### Biaxial strain in the (001) plane needed for a given volume per atom in In4Sb2AsP (I-4)

The question here is at which biaxial strain in the (001) plane the volume per atom of In4Sb2AsP (I-4) reaches 29.842 Å³, within 0.040 Å³. It is answered with LDA calculations in VASP. For this question the available runs cover -1.5, -0.75, 0, +0.75 and +1.5 % only.

The opening run is made at 0 % and comes out at 29.660 Å³. Given that stretching a crystal usually gives it more volume, a result that is too low calls for a move toward +0.75 %. The run there gives 29.849 Å³. This result lies within the tolerance, and the search ends.